Calculations with PET-OMAD-S in UPET are performed on one candidate at a time to find which of 9 crystals that contain arsenic has a density of 8.77 g/cm³, within 0.20 g/cm³. Known values of the mean atomic mass for the candidates are collected in the following table.

| candidate | structure | mean atomic mass (u) |
|---|---|---|
| MgGa2SiAs4 | I-42m | 61.4 |
| BaSrPt2As2 | P-3m1 | 127.5 |
| Ta4Nb2AsPC4 | Cm | 88.6 |
| AlIn5As3P3 | Pm | 76.6 |
| Al3GaInAs5 | Imm2 | 64.0 |
| Ga5InSb2As4 | Pm | 83.9 |
| In8Sb3As4N | P3m1 | 99.8 |
| AlGa3As2P2 | Cm | 56.0 |
| SrPbAsI | Pmm2 | 124.2 |

The choice of candidates was guided by earlier results for crystals that contain arsenic, according to which those with a higher mean atomic mass mostly show a higher density. The search is begun with In8Sb3As4N, giving 5.76 g/cm³. This result is too low, so a crystal with a higher mean atomic mass is taken next: BaSrPt2As2, with a mean atomic mass of 127.5 u. It gives 8.72 g/cm³. The target of 8.77 g/cm³ is reached within the tolerance, and the search was completed after two runs with this crystal.